# Choosing the pressure for a set mean nearest-neighbour distance in Ca2TiSnO6 (Pmm2)

At which pressure does the mean nearest-neighbour distance of Ca2TiSnO6 (Pmm2) reach 2.008 Å, within 0.001 Å? Calculations with PET-OMAD-S in UPET 0.3.1 answer this. Results can be obtained at 0, 4, 8 and 16 GPa only.

The first run is at 4 GPa and gives 2.002 Å. So far the value is too low. It is known that pressure usually brings the atoms closer together. This points to 0 GPa as the next setting. The result is 2.008 Å. This matches the target of 2.008 Å within the tolerance. The search stops here.